**Searching crystals of space group Pnma for a target volume per atom**

The search covers 10 crystals of space group Pnma. The goal is a volume per atom within 1.0 Å³ of 8.6 Å³, computed with r2SCAN in VASP for one candidate after another.

Known values of mean atomic mass for all candidates:

| candidate | mean atomic mass (u) |
|---|---|
| FeB2 | 25.8 |
| LaLuS3 | 82.0 |
| PbCl2 | 92.7 |
| Cs2ZnBr4 | 93.0 |
| Ni4B3 | 38.2 |
| CrP | 41.5 |
| NiB | 34.8 |
| ZrSi | 59.7 |
| CoSi | 43.5 |
| CsI3 | 128.4 |

Among crystals of space group Pnma, a higher mean atomic mass has mostly gone with a larger volume per atom in earlier results, and the search uses this.

The first calculation, for CrP, gives a volume per atom of 12.0 Å³. The last result is above the target, so NiB follows, whose mean atomic mass of 34.8 u is lower. It yields 7.9 Å³. With this result, the crystal fits the target of 8.6 Å³, and no further candidates are needed. The search took two runs.